## Finding a match for a specified formation energy among crystals of space group P-3m1 that contain tantalum

The goal was to identify which of 12 crystals of space group P-3m1 that contain tantalum has a formation energy of 0.2856 eV/atom to within 0.0600 eV/atom. For this purpose, the formation energy was calculated with PBE in SIESTA, one candidate after another. Earlier calculations provide the volume per atom for each candidate, and these values are collected in the following table.

| candidate | volume per atom (Å³) |
|---|---|
| Ta2Mo | 17.380 |
| Hf2TaC3 | 12.109 |
| TaAl | 17.403 |
| TaW3N4 | 10.468 |
| TiTa2 | 17.908 |
| TaV | 16.467 |
| ZrTa | 20.656 |
| Ti2TaC3 | 10.596 |
| Hf2TaC2N | 11.881 |
| TiTa | 18.065 |
| TaWC2 | 11.180 |
| TaNbN2 | 10.826 |

Since earlier results for crystals of space group P-3m1 that contain tantalum show that a higher formation energy is mostly found where the volume per atom is larger, the search was directed accordingly.

1. The search started with TaWC2, whose formation energy comes out as -0.1203 eV/atom.
2. As the value lies below the target, the search continued with Hf2TaC3, which has a larger volume per atom of 12.109 Å³ and gives -0.9460 eV/atom.
3. The result for Hf2TaC3 did not follow the expected trend and moved away from the target, a reminder that the volume per atom is not all that matters. The search went on from there. As the value lies below the target, the search continued with ZrTa, which has a larger volume per atom of 20.656 Å³ and gives 0.2593 eV/atom.

The crystal thus meets the target of 0.2856 eV/atom within the tolerance and is the one the search was aimed at.